Among 12 crystals of three elements, the aim is one with a band gap of 2.031 eV, give or take 0.040 eV. The band gap is calculated with G0W0@PBE in VASP 6.6.1 for one candidate after another. The atoms sit where a prior relaxation with PBE+D3(BJ) placed them.

Known values of mean atomic mass for all candidates are collected below.

| candidate | mean atomic mass (u) |
|---|---|
| HfSeS (P2_1/m) | 96.51 |
| ZrPtS4 (P2/m) | 69.09 |
| MoAsF (R3m) | 63.29 |
| SnSeS (Cc) | 76.58 |
| Sn2Se3S (P3m1) | 84.40 |
| W3MoSe8 (Pmm2) | 106.60 |
| Ga3InTe4 (P3m1) | 104.30 |
| Ga2SeS (P2_1/m) | 62.62 |
| Mo2SeS3 (Pmm2) | 61.18 |
| YScO3 (P3m1) | 36.37 |
| SiAsCl (Ima2) | 46.15 |
| Al2TeSe (P-6m2) | 65.13 |

Earlier results for crystals of three elements show that those with a higher mean atomic mass mostly have a smaller band gap, which helps guide the choice.

Starting with ZrPtS4, the calculation gives 1.238 eV. To bring the value up, a crystal with a lower mean atomic mass is chosen: Mo2SeS3, at 61.18 u. It gives 1.097 eV. Here Mo2SeS3 goes the wrong way, which shows that mean atomic mass is not the whole story. The search continues. Since the value is below the target, SiAsCl follows, its mean atomic mass of 46.15 u being lower. It returns 2.050 eV. This is the crystal the search was looking for, found after three runs.